Screening crystals that contain tin for a target effective hole mass

To find an effective hole mass of 0.62 mₑ within 0.08 mₑ among 12 crystals that contain tin, we calculated the candidates one at a time with PBEsol in the unnamed plane-wave code.

The table below lists the band gap of each candidate, as found in earlier calculations.

| candidate | structure | band gap (eV) |
|---|---|---|
| SrSnS2 | P2_1/c | 1.1 |
| Cs2Sn2Br5Cl | Pmc2_1 | 2.3 |
| MgSnO2 | P2_1/m | 1.7 |
| ZrSiGeSnO8 | Imm2 | 2.0 |
| Hf2SiSnO8 | Cmm2 | 2.9 |
| Al2SnO4 | Ama2 | 3.5 |
| Ge3Sn9O16 | C222 | 1.3 |
| Zn2Sn2AsP3 | C2 | 0.5 |
| PtSnS4 | Imma | 0.6 |
| IrSnSe | P2_1/c | 0.5 |
| Sc2SiSnO7 | Cm | 4.0 |
| Zr2SiSnO8 | P-1 | 2.7 |

For crystals that contain tin, earlier results point to a rule: a larger band gap usually means a larger effective hole mass. That guides the choice of candidates.

First up is MgSnO2. Its effective hole mass comes out at 1.17 mₑ. That is too high, so next comes a crystal with a smaller band gap: PtSnS4, at 0.6 eV. It gives 0.64 mₑ. This crystal is the one we were after, and the search ends.